Aim: among 16 crystals of space group P4/mmm, find one with a maximum zone-centre phonon frequency without LO shift of 235.05 cm⁻¹, within 20.00 cm⁻¹. Candidates are calculated one by one with PBEsol in Quantum ESPRESSO. Each candidate's mean atomic mass is already available:

| candidate | mean atomic mass (u) |
|---|---|
| ZrHfC2 | 73.4 |
| TaCo2Rh | 100.4 |
| TiTaAl5W | 68.4 |
| Ti5Al4Cu | 41.1 |
| BaTi2PbO6 | 53.6 |
| ZnNiAu2 | 129.5 |
| TiCrN2 | 32.0 |
| Al2CoCu | 44.1 |
| TaVRu2 | 108.5 |
| ZnNiPt2 | 128.6 |
| NaLiTa2O6 | 48.8 |
| ZrTaC2 | 74.0 |
| K2PdCl4 | 46.6 |
| NbMoN2 | 54.2 |
| Mg3ZnO4 | 25.3 |
| Rb4HCl3 | 56.2 |

Earlier results for crystals of space group P4/mmm show that a higher mean atomic mass mostly goes with a lower maximum zone-centre phonon frequency without LO shift. This guides the choice of the next candidate. Starting with TaCo2Rh, the maximum zone-centre phonon frequency without LO shift comes out as 262.09 cm⁻¹. A higher mean atomic mass should lower the result. Candidate TaVRu2 (108.5 u) gives 248.20 cm⁻¹. That matches the target within tolerance. The search ends with this crystal.